**Searching crystals of three elements for a wanted band gap**

Among 15 crystals of three elements, we look for one whose band gap comes to 5.817 eV, with a tolerance of 0.100 eV. We compute the band gap candidate by candidate, using AM05 in Quantum ESPRESSO.

The following table shows the formation energy of the candidates, which earlier calculations provide.

```
candidate              formation energy (eV/atom)
ScInO3 (R-3)                               −2.453
YAlN2 (P4/mmm)                             −1.034
Zr2RuC (P6_3/mmc)                          −0.479
ZnBeS2 (P3m1)                              −0.830
Si5GeN8 (F-43m)                            −0.922
ZnBeTe2 (P3m1)                             −0.331
Cd3Hg2Te5 (R3m)                            −0.300
Al4BiAs3 (P3m1)                            −0.207
Al2CuAu (P-3m1)                            −0.178
NbMn2Al (Heusler)                          −0.266
ZrPdSi (half-Heusler)                      −0.816
NaZnAs (half-Heusler)                      −0.210
CaCN2 (R-3m)                               −0.873
Ca3SbAs (Pm-3m)                            −0.882
CsRbF2 (P4/mmm)                            −2.472
```

Among crystals of three elements, a higher formation energy mostly goes with a smaller band gap, according to earlier results. This guides which candidate I pick next.

The first candidate is ZnBeS2, and its band gap is 3.014 eV. The value falls short of the target. We therefore try CsRbF2, which has a lower formation energy of −2.472 eV/atom, and obtain 5.863 eV. This matches 5.817 eV within the tolerance, so the search ends here after two runs.